**Finding a target c-axis thermal expansion coefficient at 300 K among crystals of space group P4/mmm**

The target is a c-axis thermal expansion coefficient at 300 K of 28.27 ×10⁻⁶/K, with a tolerance of 1.00 ×10⁻⁶/K, among 17 crystals of space group P4/mmm. Each candidate is calculated separately with PBEsol in VASP 6.6.1. Here is the bulk modulus of each candidate, taken from earlier calculations:

| candidate | bulk modulus (GPa) |
|---|---|
| Hg2Pt | 106.41 |
| TaAl3 | 113.54 |
| ZrHfC2 | 245.44 |
| CoRuSi2 | 257.78 |
| TiAlRu2 | 227.81 |
| Cd3SnSe4 | 66.64 |
| Cd3SnS4 | 76.31 |
| TaNbB2 | 259.03 |
| Al3Cu | 98.34 |
| NaSn | 32.82 |
| K2PtBr4 | 12.30 |
| TaW2Mo | 285.45 |
| TaAu | 219.48 |
| Cd3SnTe4 | 54.22 |
| HfTaCN | 314.97 |
| HfTa3C4 | 322.31 |
| Co2RuSi3 | 251.71 |

In earlier results for crystals of space group P4/mmm, the bulk modulus and the c-axis thermal expansion coefficient at 300 K mostly move in opposite directions. A higher bulk modulus therefore points to a smaller c-axis thermal expansion coefficient at 300 K, and that guides the choice.

Starting with TaNbB2, the calculated c-axis thermal expansion coefficient at 300 K is 4.52 ×10⁻⁶/K. That is too low, so the next pick has a lower bulk modulus: TaAl3, with 113.54 GPa. It gives 12.63 ×10⁻⁶/K. The last result lies below the target. Going to a lower bulk modulus, the choice is K2PtBr4 with 12.30 GPa, giving 77.82 ×10⁻⁶/K. A linear estimate from the last two points places the target near a bulk modulus of 89.25 GPa. The nearest candidate left is Al3Cu (98.34 GPa), which gives 17.18 ×10⁻⁶/K. From the last two results, the linear estimate is a bulk modulus of about 82.60 GPa. Among those left, Cd3SnS4 is nearest with 76.31 GPa. It gives 14.94 ×10⁻⁶/K. The value for Cd3SnS4 went away from the target despite its bulk modulus, so that property alone does not settle it. The search goes on from here. Since the value falls short, a candidate with a lower bulk modulus comes next. That is NaSn (32.82 GPa), which gives 28.76 ×10⁻⁶/K. That is within the tolerance, so this crystal is the one being looked for.